Target surface energy among films with (110) faces that contain boron

Among 16 films with (110) faces that contain boron, we look for one with a surface energy of 2.689 J/m² within 0.070 J/m². The surface energy is calculated for one candidate at a time with MACE-MPA-0 in MACE 0.3.16.

The mean nearest-neighbour distance of each candidate is known from earlier calculations. The values are listed below.

```
candidate       crystal structure    film  mean nearest-neighbour distance (Å)
MnFeB8(110)                  P2/m   5.0 Å                                1.745
BP(110)               zinc blende  11.3 Å                                1.919
CoNiB(110)                   Fmmm   3.6 Å                                1.969
MoB4(110)                    Immm   7.6 Å                                1.859
BSbO4(110)               I4_1/amd   6.7 Å                                1.600
CoNi3B2(110)                 Fmm2   5.4 Å                                2.034
ScBN2(110)                   C2/m   7.8 Å                                1.588
BaB6(110)                   Pm-3m  12.0 Å                                1.914
MnCoNi2B2(110)               Fmm2   7.2 Å                                2.026
CrB4(110)                    Immm   9.7 Å                                1.785
Fe2CoNiB2(110)               Fmm2   5.4 Å                                2.063
CrFeB8(110)                  P2/m   5.0 Å                                1.751
VMnB8(110)                   P2/m   7.4 Å                                1.784
CaB6(110)                   Pm-3m   5.8 Å                                1.856
NbBO4(110)               I4_1/amd   6.6 Å                                1.581
AlB2P3(110)                Cmc2_1   5.2 Å                                1.977
```

The choice of candidates is guided by earlier results for films with (110) faces that contain boron. In these, the surface energy is mostly higher when the mean nearest-neighbour distance is larger.

1. For AlB2P3(110), the first candidate, the surface energy is 0.805 J/m².
2. The value lies below the target. The next choice is Fe2CoNiB2(110), with a larger mean nearest-neighbour distance of 2.063 Å. It gives 2.665 J/m².

The result agrees with the target of 2.689 J/m² within the tolerance. This crystal is the one looked for.